# Control of the minimum direct gap of Si3GeO8 (P3) by biaxial strain in the (10-10) plane

Using GPAW 26.7.0 with PBE, we search for the biaxial strain in the (10-10) plane that brings the minimum direct gap of Si3GeO8 (P3) to 4.505 eV within 0.010 eV. Calculations are available only at -1, 0, +1 and +2 %.

A first calculation at +1 % yields 4.382 eV.

The result lies below the target. To find the direction, we calculate at +2 % and obtain 4.291 eV.

From a straight line through the last two points, the target lies near -0.4 %. The run at 0 %, closest to it, yields 4.449 eV.

The last two results, joined by a straight line, meet the target near -0.7 %. At -1 %, the closest available setting, the value is 4.507 eV.

This is within tolerance of the target, and no further runs are needed.